Can one of 13 crystals that contain magnesium reach a band gap of 3.2 eV? A match within 0.1 eV counts. We test candidates one after another with HSE06, run in VASP 6.6.1. The mean nearest-neighbour distance of every candidate is already known from earlier calculations. Here they are.

| candidate | structure | mean nearest-neighbour distance (Å) |
|---|---|---|
| MgSe | rock salt | 2.728 |
| Ba2MgO3 | P-3m1 | 2.517 |
| MgAlNO | Pmc2_1 | 1.881 |
| MgZn2Te3 | P3m1 | 2.680 |
| MgAg2SnTe4 | Aem2 | 2.774 |
| La2MgGeO6 | R-3 | 2.013 |
| La2MgTiO6 | R-3 | 2.047 |
| MgZnSe2 | Pmc2_1 | 2.495 |
| Mg2ScCuS4 | I-42m | 2.400 |
| MgCdS2 | P-4m2 | 2.477 |
| CaMg2AsP | P3m1 | 2.689 |
| MgSiAs2 | I-42d | 2.421 |
| SrMg2As2 | P-3m1 | 2.778 |

The choice follows a trend seen in earlier results for crystals that contain magnesium. In these crystals, the band gap mostly falls as the mean nearest-neighbour distance rises. A larger mean nearest-neighbour distance usually means a smaller band gap.

The search begins with MgZn2Te3. The calculation gives 2.2 eV. To bring the value up, we need a smaller mean nearest-neighbour distance. MgCdS2 has 2.477 Å and gives 3.2 eV. This crystal is the one that was sought, and the search stops.